Finding the pressure that gives Al2GaN3 (P4/nmm) a chosen volume per atom

At which pressure does the volume per atom of Al2GaN3 (P4/nmm) reach 8.083 Å³, within 0.030 Å³? This section answers the question with PBEsol calculations in VASP 6.6.1. You may choose only among 0, 5, 10 and 20 GPa, since no other settings can be run.

We start at 0 GPa. This gives 8.672 Å³. To correct a value that is too high, we use the fact that pressure lowers the volume per atom. This leads to 5 GPa, and the run gives 8.508 Å³. The last two runs define a straight line, which crosses the target at about 18.0 GPa. At 20 GPa, the nearest available setting, the result is 8.096 Å³. Since this is close enough to 8.083 Å³, the search is complete.